The question is at which share of P replaced by As the band gap of CdSnP2 (I-42d) reaches 0.38 eV, within 0.04 eV. Calculations with r2SCAN+D3(BJ) in VASP answer it. These calculations start from structures relaxed with r2SCAN. Each run must use one of the settings 0, 25, 50 and 100 %.

A first calculation at 100 % yields 0.00 eV. The opening run used the extreme setting at one end. Its value lay below the target. The remaining candidates all lie on one side of it. Of these, 25 % comes next. It yields 0.57 eV. Drawing a straight line through the last two results gives about 50 %. The closest setting available is 50 %. It yields 0.36 eV. This is close enough to the target. No further runs are needed.